Tuning the volume per atom of NbAlPb2O6 (P4/mmm) by strain along [110] under uniaxial stress

We searched for the strain along [110] under uniaxial stress that brought the volume per atom of NbAlPb2O6 (P4/mmm) to 12.610 Å³, to within 0.009 Å³, using PBE calculations in Quantum ESPRESSO 7.5. Only a fixed set of settings was available for the simulations: 0, +1, +2 and +3 %.

The first run, at 0 %, gave 12.552 Å³. The value so far was too low. Since stretching a crystal usually gives it more volume, the next run used +2 %, which gave 12.667 Å³.

Drawing a straight line through the two latest results suggested about +1.0 %. The nearest setting, +1 %, gave 12.608 Å³. With that, the target of 12.610 Å³ was met, and the search stopped.